## Tuning the density of MgCuSb (half-Heusler) by biaxial strain in the (001) plane

The question here concerns MgCuSb (half-Heusler): for what biaxial strain in the (001) plane is its density equal to 5.484 g/cm³, within 0.010 g/cm³? I address it with LAK, as implemented in VASP. The available data are limited to the settings -1.5, 0, +1.5 and +3 %.

At 0 %, the starting point, the result is 5.676 g/cm³. The search has so far produced a value that is too high. As stretching a crystal usually lowers its density, the setting to try next is +3 %. Its result is 5.487 g/cm³. That is close enough to 5.484 g/cm³, and the search is complete.